This search looked for the biaxial strain in the (001) plane that brought the minimum direct gap of ZnCdW2O8 (P2) to 2.892 eV, within 0.006 eV, using vdW-DF-cx calculations in SIESTA 5.4.2. Before these calculations, all structures were relaxed with PBEsol. Runs were possible only at -3, -2, -1 and 0 %.

The first run, at −3 %, gave 2.850 eV. Because the first run had already used an extreme setting and its value was too low, the search could only move in one direction. The next run used −1 %, which gave 2.909 eV.

From the last two runs, a linear estimate placed the target near −1.6 %. The closest setting that could be used was −2 %, where the value was 2.881 eV. Since −2 % and −1 % are neighbouring settings and their results enclosed 2.892 eV, no further runs were possible. Neither was within the tolerance. The closest value, 2.881 eV, came from −2 %, and a straight line between the two results reached the target at about −1.6 %.